The question here is which of 10 crystals with the half-Heusler structure has a density of 5.8 g/cm³, within 0.4 g/cm³. The density is calculated with PBEsol in Quantum ESPRESSO, one candidate at a time.

For each candidate, the mean atomic mass is known in advance, as listed here.

```json
[
  {"candidate": "TaGaPt", "mean atomic mass (u)": 148.58},
  {"candidate": "TiPtSi", "mean atomic mass (u)": 90.34},
  {"candidate": "ScInSn", "mean atomic mass (u)": 92.83},
  {"candidate": "HfPtSi", "mean atomic mass (u)": 133.89},
  {"candidate": "ZrPtSi", "mean atomic mass (u)": 104.80},
  {"candidate": "TaIrGe", "mean atomic mass (u)": 148.60},
  {"candidate": "MgNiAs", "mean atomic mass (u)": 52.64},
  {"candidate": "LiCdP", "mean atomic mass (u)": 50.11},
  {"candidate": "BeAlB", "mean atomic mass (u)": 15.60},
  {"candidate": "CoWSi", "mean atomic mass (u)": 90.29}
]
```

The choice is guided by a trend seen in earlier results for crystals with the half-Heusler structure: a higher mean atomic mass mostly comes with a higher density.

We begin with HfPtSi, which gives 12.1 g/cm³. Being above the target, this points to a lower mean atomic mass, so we try MgNiAs at 52.64 u. It yields 5.6 g/cm³. It matches the target of 5.8 g/cm³, and the search stops with this crystal.